The aim is to identify which of 11 crystals that contain arsenic has a maximum zone-centre phonon frequency without LO shift of 270.21 cm⁻¹ within 20.00 cm⁻¹. Candidates are calculated one after another with MACE-MPA-0+D3(BJ) in MACE 0.3.16. The mean atomic mass of each candidate is already known and is listed in the following table.

```json
[
  {"candidate": "As4Te3S3 (R3m)", "mean atomic mass (u)": 77.87},
  {"candidate": "Na2NbAsO6 (R32)", "mean atomic mass (u)": 30.98},
  {"candidate": "Si3As2O9 (P6_3/m)", "mean atomic mass (u)": 27.01},
  {"candidate": "ScGaIn2As4 (P3m1)", "mean atomic mass (u)": 80.50},
  {"candidate": "Al5As3P2 (R3m)", "mean atomic mass (u)": 42.16},
  {"candidate": "AsCl3 (R-3)", "mean atomic mass (u)": 45.32},
  {"candidate": "In5Sb2AsP2 (R3m)", "mean atomic mass (u)": 95.45},
  {"candidate": "Al3In2As4P (Imm2)", "mean atomic mass (u)": 64.12},
  {"candidate": "Al2In3As5 (Cm)", "mean atomic mass (u)": 77.30},
  {"candidate": "Al8AsP7 (Cm)", "mean atomic mass (u)": 31.72},
  {"candidate": "Ba2Ca2BiAsS (I4mm)", "mean atomic mass (u)": 95.83}
]
```

The choice of candidates is guided by earlier results for crystals that contain arsenic, in which a higher mean atomic mass mostly goes with a lower maximum zone-centre phonon frequency without LO shift.

The first candidate is Al2In3As5, for which a maximum zone-centre phonon frequency without LO shift of 349.68 cm⁻¹ is obtained. The last result exceeds the target. A candidate with a higher mean atomic mass is therefore calculated: ScGaIn2As4 (80.50 u), which yields 250.79 cm⁻¹. Since 250.79 cm⁻¹, obtained for ScGaIn2As4, is within the accepted tolerance, ScGaIn2As4 is taken as the result of the search.